For Al2InN3 (Cmc2_1), I determine with r2SCAN calculations in VASP the biaxial strain in the (001) plane at which the volume per atom comes to 11.69 Å³ within 0.03 Å³. Calculations were feasible at -2, -1, 0, +1 and +2 % and at no other setting.

At 0 %, the first calculation yields 11.86 Å³.

At this point my result was too high. It is known that stretching a crystal usually gives it more volume, so the next setting I chose was -1 %, and it yielded 11.70 Å³.

The result agrees with 11.69 Å³ within the tolerance, which concluded the search. In total I made two runs.